Reaching a target density in CO2 (Cmce) by varying the pressure

Goal: a density of 2.052 g/cm³ for CO2 (Cmce), within 0.030 g/cm³, by choosing the pressure. Method: PET-OMat-S+D3(BJ), run in UPET 0.3.1. Runs are available only at 0, 2, 4 and 8 GPa.

The first run, at 8 GPa, gives 2.273 g/cm³.

So far the value is too high. We know that pressure raises the density. The search therefore moves to 2 GPa. The result is 1.883 g/cm³.

By a linear estimate, the target lies at about 4.6 GPa. The nearest setting available is 4 GPa, which yields 2.047 g/cm³.

This falls within the tolerance. No further runs are needed.